Which of these 13 crystals that contain lanthanum has a longitudinal speed of sound of 5.16 km/s, within 0.10 km/s? We find out by calculating one candidate after another with PET-OMat-S in UPET. Each candidate with its mean atomic mass, which we already have:

```
candidate             mean atomic mass (u)
LaFe2SbO6 (R3)                          47
LaFeAs2O6 (R3m)                         44
LaSc7 (P-6m2)                           57
La3InN (Pm-3m)                         109
La2AlFeO6 (R-3)                         46
Li2La2Si2Sn (Cmc2_1)                    67
Ba2LaAl3O9 (P-3m1)                      43
LaSc2FeO6 (R3)                          38
LaPd3Pt2 (P6/mmm)                      141
LaYRh6Sn4 (P6/mmm)                     110
LaZnSi (P6_3/mmc)                       77
LaPdPt4 (Cmmm)                         171
La2CdCu (P4/mmm)                       113
```

Earlier results on crystals that contain lanthanum link the two properties. Where the mean atomic mass is higher, the longitudinal speed of sound is mostly lower, and this guides which candidate to try. Starting with La3InN, we get a longitudinal speed of sound of 4.21 km/s. Below target. Next is Li2La2Si2Sn, with a lower mean atomic mass of 67 u. Result: 4.64 km/s. Too low. So next a crystal with a lower mean atomic mass: Ba2LaAl3O9, whose mean atomic mass is 43 u. It gives 6.52 km/s. The last two results, on a straight line, point to a mean atomic mass of about 60 u. LaSc7 is closest with 57 u and gives 4.61 km/s. A linear estimate puts the required mean atomic mass at about 53 u. Among the remaining crystals LaFe2SbO6, at 47 u, is nearest. Its result is 5.14 km/s. So this is the crystal we were looking for.